We have 10 crystals of space group R3m and want one with a band gap of 0.8 eV, give or take 0.1 eV. The band gap is calculated with PBE0@PBE, using GPAW, for one crystal at a time. Keep in mind that the structures were not relaxed with the same method: the relaxation was done with rev-vdW-DF2. For every candidate we already know the mean atomic mass, as the following table shows.

\begin{tabular}{lr}
\hline
candidate & mean atomic mass (u) \\
\hline
MgPbS2 & 74 \\
GaSe & 74 \\
WS2 & 83 \\
Ga2PI & 74 \\
ZnSnTe2 & 110 \\
Ga2AsBr & 74 \\
WO2 & 72 \\
Ga2PBr & 63 \\
Ga2PCl & 51 \\
BiSbTe2Se & 133 \\
\hline
\end{tabular}

Earlier results for crystals of space group R3m suggest a trend: a higher mean atomic mass usually comes with a smaller band gap. The choice of candidates follows this trend.

The search starts at Ga2PI, and the band gap we obtain is 1.5 eV. Too high. We therefore choose ZnSnTe2, with a higher mean atomic mass of 110 u, and obtain 0.8 eV. So this crystal fits the target within the tolerance, and we stop here.